Wanted is the biaxial strain in the (100) plane at which the volume per atom of Lu2Si2O7 (C2/m) comes to 12.261 Å³, give or take 0.050 Å³. The answer comes from calculations with PET-MAD-S 1.6 in UPET. Results can be obtained at -3, -1.5, 0, +1.5 and +3 % only.

The first run is at 0 % and gives 12.500 Å³. So far the value is too high. It is known that stretching a crystal usually gives it more volume. This points to -3 % as the next setting. The result is 12.039 Å³. By a straight line through the last two results, the target lies at about -1.6 %. The nearest setting available is -1.5 %. There the result is 12.275 Å³. This is within the tolerance of the target. The search ends with three runs in total.